Calculations with r2SCAN in the unnamed code are made for one candidate after another, to find which of 10 crystals of space group P4/mmm has a formation energy of −2.4189 eV/atom within 0.0400 eV/atom.

Values of mean nearest-neighbour distance from prior calculations are available for all candidates:

| candidate | mean nearest-neighbour distance (Å) |
|---|---|
| Al7In | 2.8412 |
| Nb3W | 2.8250 |
| NaFeBr4 | 2.7433 |
| TaAlIr2 | 2.6405 |
| ZrNbPb2O6 | 2.2069 |
| Ti2AlCu | 2.7245 |
| Al3Cu | 2.6405 |
| ZnSnPF | 2.3501 |
| In4CoPd | 2.6865 |
| TaNb3 | 2.8590 |

For crystals of space group P4/mmm, previous results indicate that the formation energy is mostly higher where the mean nearest-neighbour distance is larger. Candidates are chosen accordingly.

The first candidate is Nb3W, whose formation energy comes out as −0.0177 eV/atom. As the value is above the target, ZnSnPF is tried next, having a smaller mean nearest-neighbour distance (2.3501 Å). It yields −0.6975 eV/atom. The result exceeds the target, so the search turns to a smaller mean nearest-neighbour distance. With ZrNbPb2O6, whose mean nearest-neighbour distance is 2.2069 Å, the value is −2.3974 eV/atom. With the target at −2.4189 eV/atom, this result is close enough, and the search concludes with this crystal.